Out of 12 films that contain silicon we seek one whose work function is 4.39 eV to within 0.02 eV, computing the work function for one candidate at a time with LDA in GPAW. The following values of mean nearest-neighbour distance come from earlier calculations on the candidates.

| candidate | crystal structure | film | mean nearest-neighbour distance (Å) |
|---|---|---|---|
| TiVSi4(010) | Amm2 | 6.9 Å | 2.4245 |
| Ni2SiGe(010) | P2_1/m | 10.1 Å | 2.2496 |
| Ti2Si2GeSn(010) | – | 8 Å, Sn at the surface | 2.5438 |
| MoSiGe(100) | Pmn2_1 | 10.1 Å | 2.4949 |
| Si2Ge2SnC(100) | Imm2 | 7.5 Å | 2.0650 |
| SrZrSi2(100) | – | 9 Å, Zr at the surface | 2.6843 |
| ZrPt4Si2Ge(100) | – | 7 Å, Zr at the surface | 2.4349 |
| TiSi(010) | Pnma | 3.6 Å | 2.4544 |
| TaSiGe(010) | Fdd2 | 10.9 Å | 2.5558 |
| ScCoSi(010) | Pnma | 7.9 Å | 2.3479 |
| Si3Ge2C(11-20) | P3m1 | 5.4 Å | 2.1380 |
| TaSi2(0001) | P6_222 | 6.5 Å | 2.5729 |

A guide for the search comes from earlier results for films that contain silicon. Within this group, a larger mean nearest-neighbour distance mostly goes with a smaller work function.

The first candidate is TaSiGe(010), with a work function of 4.59 eV.

Since the value is too high, the next crystal should have a larger mean nearest-neighbour distance. The choice is SrZrSi2(100), at 2.6843 Å, and it yields 4.39 eV.

That is within the tolerance, so this is the crystal the search was meant to find.